**Finding the share of Sn replaced by Ge at which SnPbP2 (P3m1) has the desired lattice parameter a**

The aim is to find the share of Sn replaced by Ge at which the lattice parameter a of SnPbP2 (P3m1) comes to 3.921 Å, within 0.008 Å. Calculations with LDA in CP2K 2026.2 are used for this. Calculations are possible at 0, 33.3, 66.7 and 100 % and at no other settings.

A first run is made at 66.7 %. It gives 3.811 Å.

The value is too low, but a single run does not indicate the direction. A second run at 100 % gives 3.756 Å.

From a straight line through the last two points, about 0 % is expected to meet the target. The nearest setting is 0 %, and it gives 3.925 Å.

The result lies within the tolerance of the target value, so the search is complete after three runs.